I looked for the biaxial strain in the (001) plane at which Ag3PS4 (Pmn2_1) has a band gap of 1.496 eV, allowing 0.020 eV either way, using r2SCAN in VASP 6.6.1. Only the settings 0, +1.2, +2.4 and +3.6 % can be run, and no values in between.

A first run at +2.4 % gave a value of 1.459 eV.

This value is too low. As one run does not show which way to go, I tried +1.2 % next, which gave 1.552 eV. No setting meets the requirement. The target of 1.496 eV lies between the results for +1.2 % and +2.4 %, which are neighbouring settings, but neither result is within the tolerance. The closer of the two is +2.4 %, with 1.459 eV. A straight line between the two results reaches 1.496 eV at about +1.9 %.